### Pressure as a control on the effective hole mass of Mo4SeS7 (P3m1)

We ask at which pressure the effective hole mass of Mo4SeS7 (P3m1) reaches 0.82 mₑ, within 0.01 mₑ, and answer this with calculations using PBE+D3(BJ) in VASP 6.6.1. We restrict the runs to 0, 1, 2, 3 and 4 GPa, and no intermediate settings are computed.

The first run, at 4 GPa, gives 0.76 mₑ. The initial run, at the extreme setting, undershoots. Since nothing lies further out, the search continues inward with 2 GPa, which returns 0.82 mₑ. The value now falls within the tolerance, which ends the search after two runs.